# Which of the crystals that contain hafnium has the wanted maximum zone-centre phonon frequency without LO shift

The task is to find, among 14 crystals that contain hafnium, one with a maximum zone-centre phonon frequency without LO shift of 805.94 cm⁻¹, give or take 20.00 cm⁻¹. Each candidate is calculated in turn with SevenNet-l3i5 in SevenNet. The following table shows the mean nearest-neighbour distance of each candidate. These values come from earlier calculations.

| candidate | mean nearest-neighbour distance (Å) |
|---|---|
| SrHfCu10 (P6/mmm) | 2.55 |
| Hf2TiNbO8 (Cmm2) | 2.04 |
| Hf3Ta3Al6C10 (P-3m1) | 2.11 |
| Ca2HfRuO6 (C2/m) | 2.09 |
| HfTiTa2N4 (P2/m) | 2.18 |
| HfNb2Mo2N5 (I4mm) | 2.18 |
| HfTa2C3 (I4/mmm) | 2.24 |
| SrHf2PbO6 (Amm2) | 2.16 |
| HfTiN2 (P-6m2) | 2.18 |
| CaHfO2F2 (R3m) | 2.16 |
| ZrHfPb2O6 (Cm) | 2.13 |
| HfCo5NiGe6 (Cmm2) | 2.44 |
| LiHf2AlO6 (Pmm2) | 1.98 |
| Hf2TiRuO8 (P2) | 1.98 |

In earlier results for crystals that contain hafnium, those with a larger mean nearest-neighbour distance mostly had a lower maximum zone-centre phonon frequency without LO shift. This rule shapes which candidate comes next.

First up is Ca2HfRuO6, with a result of 769.17 cm⁻¹. This is below the target. A candidate with a smaller mean nearest-neighbour distance should help, and LiHf2AlO6 has one, at 1.98 Å. Its result is 819.16 cm⁻¹. It lies within the tolerance, so this is the crystal that was sought. The search took two runs.